Strain along [0001] under uniaxial stress and the uniaxial stress of La2Lu2Y2O9 (P3m1)

The aim is to find the strain along [0001] under uniaxial stress for which La2Lu2Y2O9 (P3m1) has a uniaxial stress of -1.310 GPa, to within 0.300 GPa. Calculations with MACE-MPA-0, carried out in MACE 0.3.16, serve this purpose. Results can be obtained at -2.4, -1.2, +1.2 and +2.4 %, and at no other settings.

An initial calculation at -2.4 % yields -2.714 GPa. The result so far is too low. The relation that more stretching needs more tensile stress determines the side on which the search continues, and the calculation at -1.2 % yields -1.363 GPa. The target is thereby reached within the tolerance, and the search closes after two runs.